### Control of the volume per atom of Co2PtIr (C2/m) by biaxial strain in the (001) plane

We sought the biaxial strain in the (001) plane at which the volume per atom of Co2PtIr (C2/m) reaches 12.964 Å³, within 0.020 Å³, using PBEsol calculations in VASP. Calculations are available only at -1, 0, +1 and +2 %.

At 0 %, the first calculation gave 12.795 Å³.

So far the result is too low. It is known that stretching a crystal usually gives it more volume. The search therefore moves to +1 %. There the value is 12.953 Å³. This meets the tolerance. In total, the search required two runs.